## Searching among crystals that contain chlorine for a chosen minimum direct gap

The task is to find, among 13 crystals that contain chlorine, one whose minimum direct gap equals 2.352 eV to within 0.100 eV. Candidates are calculated one after another with HSE06, using VASP. The atomic positions and cell shapes come from a prior relaxation at the PBE level.

The candidates are listed below together with their mean atomic mass, which is known beforehand.

```
candidate           mean atomic mass (u)
K2SnCl6 (P2_1/c)                    45.5
Na3ScCl6 (P2_1/c)                   32.7
TlClO4 (F-43m)                      50.6
Ag4Br3Cl (Pm-3m)                    88.3
LiNiClO6 (P312)                     21.9
CuCl (zinc blende)                  49.5
Na3I2Cl (P-3m1)                     59.7
K2BrCl (R-3m)                       48.4
CsTlCl3 (Fm-3m)                     88.7
K2HCl (R-3m)                        28.7
K2SnPbCl6 (P4/mmm)                  61.7
Cs2CuAsCl6 (Fm-3m)                  61.7
K2Au2I3Cl3 (Fmm2)                   95.9
```

Earlier results for crystals that contain chlorine show that those with a higher mean atomic mass mostly have a smaller minimum direct gap, and this guides the choice among the candidates.

Beginning with Na3ScCl6, the minimum direct gap is found to be 5.684 eV.

Since the value is too high, the next candidate should have a higher mean atomic mass. Ag4Br3Cl, with 88.3 u, gives 3.865 eV.

The result exceeds the target, and the search turns to a higher mean atomic mass. The choice is K2Au2I3Cl3, at 95.9 u, which yields 0.891 eV.

Linear estimation gives a mean atomic mass of about 92.2 u for the target. Among the candidates left, CsTlCl3 lies nearest at 88.7 u, and its result is 2.330 eV.

This crystal is therefore the one sought, and the search ends here.